Among 11 films that contain tantalum, I wanted to find one with an electron affinity of 5.1 eV, allowing 0.1 eV. Rather than calculating all of them, I computed the electron affinity with PBEsol in VASP 6.6.1 for one candidate after another.

The table below gives the mean nearest-neighbour distance for each candidate, as obtained in earlier calculations.

| candidate | crystal structure | film | mean nearest-neighbour distance (Å) |
|---|---|---|---|
| TaSiC2(11-20) | R3m | 6.4 Å | 1.886 |
| Li2TaNbO6(010) | Amm2 | 9.8 Å | 1.884 |
| Ta2CoO6(001) | P4_2/mnm | 4.5 Å | 1.848 |
| LiLa2TaO6(010) | P2_1/c | 5.8 Å | 1.999 |
| LaTaO4(010) | Cmc2_1 | 14.7 Å | 2.020 |
| ErTaO4(100) | I-4m2 | 4.0 Å | 1.955 |
| Ba2TaBiO6(010) | C2/m | 6.0 Å | 2.107 |
| TaVO5(010) | P2_1/m | 5.6 Å | 1.776 |
| TaNbAg2O6(11-20) | R-3 | 10.9 Å | 1.959 |
| TaC(110) | zinc blende | 6.8 Å | 2.023 |
| NaTaN2(11-20) | R-3m | 9.3 Å | 2.086 |

Among films that contain tantalum, a larger mean nearest-neighbour distance has mostly gone together with a smaller electron affinity in earlier results, and I let this guide my choice. The first candidate is Ba2TaBiO6(010), with an electron affinity of 2.4 eV. As the value is too low, I went on to ErTaO4(100), whose mean nearest-neighbour distance of 1.955 Å is smaller. The calculation gives 5.6 eV. The result is above the target. Moving to a larger mean nearest-neighbour distance, I took TaNbAg2O6(11-20), at 1.959 Å, which gives 3.9 eV. The search therefore ends without a match. Taken together with the rule I followed in choosing candidates, the results so far place the wanted crystal at a mean nearest-neighbour distance between 1.955 Å and 1.959 Å, yet none of the candidates I have not tried falls in that interval. The nearest result came from ErTaO4(100), at 5.6 eV.